Finding the biaxial strain in the (0001) plane that gives Sb2S3 (R-3m) a chosen density

For Sb2S3 (R-3m), the density should reach 4.67 g/cm³, within 0.01 g/cm³. The biaxial strain in the (0001) plane needed is found with PBE+D3(BJ) in CP2K. Calculations are available only at -2.4, -1.2, 0, +1.2 and +2.4 %.

A first run at 0 % yields 4.78 g/cm³. So far the result is too high, and stretching a crystal usually lowers its density. The search therefore continues with +2.4 %, giving 4.68 g/cm³. The result is within the tolerance, and no further run is needed.